The question is at which biaxial strain in the (10-10) plane the density of CoCu (WC type) reaches 8.98 g/cm³, within 0.01 g/cm³. This is answered by calculations with CHGNet 0.3.0 in the chgnet package. Apart from -1.6, -0.8, 0, +0.8 and +1.6 %, no settings are accessible to the runs.

Starting at 0 %, the result is 8.92 g/cm³. The value so far is too low. Since stretching a crystal usually lowers its density, the next run uses -0.8 %, which gives 8.98 g/cm³. This falls within the tolerance, so the search is complete after two runs.